The task is to find the biaxial strain in the (100) plane that gives SiGeN2O (Cc) a minimum direct gap of 5.89 eV within 0.01 eV. Each run is a PBE0@PBE calculation in GPAW. Before these calculations, the structures had been relaxed with PBE. We can run the calculations at 0, +0.5, +1 and +1.5 % and at no other setting.

I started at +1.5 %, which gives 5.76 eV. The opening run was at the limit of the settings and gave too low a value. All other settings are therefore on the same side, and +1 % came next. It returned 5.83 eV.

The straight line through the two most recent points crosses the target at about +0.57 %. Running at +0.5 %, the nearest option, gives 5.89 eV. This is close enough to 5.89 eV, and the search ends after three runs.

For reference, this is the full list of runs, in the sequence they were carried out:

```json
[
  {"strain (%)": 1.5, "minimum direct gap (eV)": 5.76},
  {"strain (%)": 1, "minimum direct gap (eV)": 5.83},
  {"strain (%)": 0.5, "minimum direct gap (eV)": 5.89}
]
```